# A target minimum direct gap among crystals that contain sulfur

The question: which of 13 crystals that contain sulfur has a minimum direct gap of 1.30 eV, within 0.20 eV? The minimum direct gap is calculated with PW91 in VASP 6.6.1, one candidate at a time. Before these calculations, all structures had been relaxed with PBEsol. The mean atomic mass is available for all candidates:

```
candidate  structure  mean atomic mass (u)
MgS        rock salt                    28
Al2S3           R-3c                    30
LiAgP2S6          C2                    37
Pb3TeSeS        P3m1                   143
LiTaS3          Amm2                    57
CdHgS2          P3m1                    94
Cu2GeS3           Cc                    49
Hg4SiS6           Cc                    93
LiGaS2         P-3m1                    35
PbSO4         Pmn2_1                    51
CaSO4         Pmn2_1                    23
HgSO4         Pmn2_1                    49
ZnCd7S8         P3m1                    69
```

For crystals that contain sulfur, mean atomic mass and minimum direct gap tend to move in opposite directions. A higher mean atomic mass mostly means a smaller minimum direct gap. This trend steers the search.

We calculate MgS first. Its minimum direct gap is 3.84 eV.

The last result is too high. So the next candidate has a higher mean atomic mass: ZnCd7S8, at 69 u. It gives 1.25 eV.

That crystal meets the target of 1.30 eV. The search ends after two runs.